### Finding the pressure that gives GaAs (Pa-3) the wanted lattice parameter a

Which pressure gives GaAs (Pa-3) a lattice parameter a of 6.880 Å, within 0.008 Å? Calculations with Tersoff in LAMMPS settle this. We pick the answer from 0, 1.5, 3 and 6 GPa, because those are the only settings we can run.

We begin with 0 GPa, which gives 6.895 Å. So far the result is too high. We know that pressure usually shortens the lattice parameters, so the next run uses 3 GPa and gives 6.816 Å. We take 1.5 GPa next, as the target lies between the values at 0 GPa and 3 GPa. This run gives 6.854 Å. The search ends without a match. The neighbouring settings 0 GPa and 1.5 GPa bracket 6.880 Å, yet both results miss the tolerance. 0 GPa comes closest at 6.895 Å, and linear interpolation between the two puts the target at about 0.5 GPa.